Locating the biaxial strain in the (001) plane that yields a desired volume per atom for GaSb (zinc blende)

At which biaxial strain in the (001) plane does the volume per atom of GaSb (zinc blende) reach 29.1 Å³, within 0.1 Å³? We answer this with PBEsol calculations in GPAW. Calculations are available only at 0, +1, +2 and +3 %.

A first calculation at 0 % returns 28.5 Å³. The value obtained so far is too low. It is known that stretching a crystal usually gives it more volume, so the search moves to +2 % and obtains 29.1 Å³. The result is close enough to the target of 29.1 Å³, so no further runs are needed.